Take LaClO (P4/nmm). Which biaxial strain in the (001) plane gives it a volume per atom of 18.654 Å³, to within 0.050 Å³? We'll find out by running AM05 in SIESTA. The choices are -3, -1.5, 0, +1.5 and +3 %. Those are the only settings we can run.

We start at 0 %. That gives 19.137 Å³.

Right now we are too high. Here is the physics: stretching a crystal usually gives it more volume. That points to -3 %. The result is 18.672 Å³.

This one is within the tolerance. So we are finished. It took two runs.